This section concerns the strain along [0001] under uniaxial stress needed for the density of LaYAl2O6 (R32) to reach 5.836 g/cm³, within a tolerance of 0.006 g/cm³. I ran MACE-MPA-0 calculations in MACE at successive settings. Calculations can be carried out only at the following settings: -3, -2, -1 and 0 %.

The first run, at 0 %, gave 5.799 g/cm³. It is known that stretching a crystal usually lowers its density. As my value so far was too low, I moved to -2 %, where the calculation gave 5.873 g/cm³. A straight line through the last two runs reaches the target at about -1.0 %. The nearest available setting is -1 %, which gave 5.836 g/cm³. With this value inside the tolerance, I stopped the search after three runs in total.